### The pressure needed for a set mean nearest-neighbour distance of GeSnN2 (I-42d)

Search over pressure for GeSnN2 (I-42d), target mean nearest-neighbour distance 2.0141 Å within 0.0020 Å, using PBEsol in VASP. Choice of setting is restricted to 0, 4, 8 and 16 GPa.

Start at 0 GPa, giving 2.0385 Å.

Value too high. Because pressure usually brings the atoms closer together, the search moves to 8 GPa. Result: 2.0128 Å. The target of 2.0141 Å is met within tolerance, so the search stops here.